**Search over biaxial strain in the (001) plane for a target minimum optical phonon frequency in TiCo (CsCl type)**

The question addressed here is what biaxial strain in the (001) plane gives TiCo (CsCl type) a minimum optical phonon frequency of 247.90 cm⁻¹, within 0.80 cm⁻¹. It is answered by a sequence of r2SCAN calculations in VASP. Calculations are available only at the following settings: -1.5, -0.75, +0.75 and +1.5 %.

The search begins at +1.5 %, where the result is 235.50 cm⁻¹. At the extreme setting used first, the value was too low. This leaves only the settings on one side to be tried. The run at -0.75 % gives 247.40 cm⁻¹. This lies within the tolerance around the target of 247.90 cm⁻¹, and the search ends after two runs.